# Finding a crystal with a given formation energy among crystals of three elements

Among 11 crystals of three elements, we look for a formation energy of −1.6321 eV/atom within 0.0900 eV/atom. Candidates are run one after another with MACE-MPA-0 in MACE 0.3.16.

Below, every candidate appears with its known mean atomic mass.

```
candidate            mean atomic mass (u)
BaGeO3 (P2_12_12_1)                  51.6
NiAg2Sn (F-43m)                      98.3
Na2AgI3 (P-3m1)                      89.1
AlIn2N3 (P3m1)                       49.8
Lu2Si2O7 (Fd-3m)                     47.1
KInO2 (R-3m)                         46.5
Ti3AlN4 (R-3m)                       28.3
FeNiPd2 (P4/mmm)                     81.8
K3In3Bi2 (P-6m2)                    110.0
Na2GeO2 (C2/c)                       30.1
Zn3PbS4 (R3m)                        66.4
```

Among crystals of three elements, a higher mean atomic mass has mostly gone with a higher formation energy in earlier results, and the search uses this as a guide.

For NiAg2Sn, the first candidate, the result is 0.0496 eV/atom.

The value lies above the target. Next is AlIn2N3, whose mean atomic mass of 49.8 u is lower, and it gives −0.3686 eV/atom.

With the result too high, we turn to Ti3AlN4, which has a lower mean atomic mass (28.3 u). Result: −1.5955 eV/atom.

This crystal is the one sought, so the search ends after three runs.